The aim is to find the biaxial strain in the (0001) plane at which the volume per atom of Sb (R-3m) reaches 31.956 Å³, within 0.040 Å³. This is determined with PET-MAD-S 1.6 calculations in UPET 0.3.1. Runs are available at 0, +0.75, +1.5 and +2.25 % and at no intermediate or further settings.

The first run, at 0 %, gives 31.696 Å³. The result so far is too low. Since stretching a crystal usually gives it more volume, the next run used +1.5 %, which gave 32.071 Å³. A straight line through the last two runs reaches the target at about +1.04 %. The nearest available setting is +0.75 %, which gives 31.881 Å³. Neither +0.75 % nor +1.5 % gives a result within the tolerance, although 31.956 Å³ lies between the two, and no setting lies between them. Of the two, +0.75 % is closer, with 31.881 Å³. A linear estimate puts the target at about +1.05 %.